The question here concerns HfSe2 (CdI2 type): what shear strain between [11-20] and [1-100] brings its band gap to 0.700 eV, give or take 0.010 eV? Calculations with EV93, carried out in VASP, provide the answer. Before these calculations, the crystal structures had been relaxed with a different method, namely HSE06+D3. In answering it, we can draw only on calculations at 0, +1.12, +2.25 and +3.38 %, the settings at which runs are possible.

The search opens with a run at +2.25 %, and the result is 0.620 eV. This is too low, and a single run does not tell us which way to move, so a second run is made at +3.38 %. It gives 0.565 eV. Drawing a straight line through the two latest results, we expect the target near +0.6 %. We therefore run at +1.12 %, the closest setting available, and obtain 0.674 eV. The last step went the right way but not far enough, so the next run is at 0 %, further on. It gives 0.727 eV. Although the target of 0.700 eV lies between the results for 0 % and +1.12 %, which are neighbours among the available settings, neither result is within the tolerance, so no setting meets the requirement. The nearest is +1.12 %, giving 0.674 eV. Interpolating linearly between the two suggests that the target would be reached at roughly +0.6 %.